# Matching a desired ionisation energy across films that contain carbon

Calculations with GPAW at the HSE06@PBE level were carried out candidate by candidate to find which of 11 films that contain carbon has an ionisation energy of 5.36 eV within 0.10 eV. The geometries were taken from earlier relaxations performed with PBE.

For each candidate, the table below gives the band gap obtained in earlier calculations.

```
candidate        crystal structure                    film  band gap (eV)
Si5PbC6(10-10)                P31m                  14.4 Å          2.388
MgC2(001)                   I4/mmm                  11.3 Å          3.658
NbGaC2(10-10)               P6_3mc                   5.9 Å          0.581
Al2CS(11-20)                   R3m                  10.4 Å          1.789
Al2TeC(11-20)                  R3m                  11.0 Å          1.348
Na4ZrCO6(100)                   C2                   9.3 Å          4.352
Cs2TeC2SN2(100)                  –  8 Å, Te at the surface          4.344
CaBe2CS(11-20)                P3m1                   6.9 Å          2.677
BaMgC2O6(11-20)               R-3m                  10.2 Å          5.831
Cs2C2SN2O(100)                   –   8 Å, O at the surface          5.169
CaMgC4(010)                     Cm                   7.4 Å          4.111
```

The choice among the candidates is guided by earlier results for films that contain carbon, in which a larger band gap mostly came with a higher ionisation energy. Calculated first, MgC2(001) has an ionisation energy of 7.65 eV. The value lies above the target, and the next candidate, NbGaC2(10-10), has a smaller band gap of 0.581 eV. It yields 3.60 eV. A linear estimate from the last two results places the target near a band gap of 1.918 eV. The closest remaining candidate is Al2CS(11-20), with 1.789 eV. It gives 5.31 eV. As this value agrees with 5.36 eV within the tolerance, this is the crystal sought, and the search ends here.